The biaxial strain in the (001) plane giving a volume per atom of 34.0 Å³ ± 0.1 Å³ for CsPbCl3 (cubic perovskite) is sought. Runs are made with PBEsol in GPAW 26.7.0. Only the settings -3, -2, -1 and 0 % are available for calculation.

Run 1, at 0 %: 35.2 Å³.

Because stretching a crystal usually gives it more volume, and the value obtained so far is too high, the search was moved to -1 %. This run gave 34.6 Å³.

The linear estimate is about -2.0 %. Nearest setting: -2 %. Result: 34.0 Å³.

The result lies within the tolerance of the target, so the search was ended after three runs.